Calculations with EAM (LAMMPS) are used to find the strain along [111] under uniaxial stress that brings the volume per atom of TiAlMo6 (Pm-3) to 16.50 Å³, within 0.02 Å³. Calculations are available only at the following settings: -3, -1.5, 0, +1.5 and +3 %.

The first setting, 0 %, yields 16.40 Å³. It is known that stretching a crystal usually gives it more volume. As the value so far is too low, the search moves to +1.5 %, which gives 16.49 Å³. The target of 16.50 Å³ is thus reached within tolerance after two runs.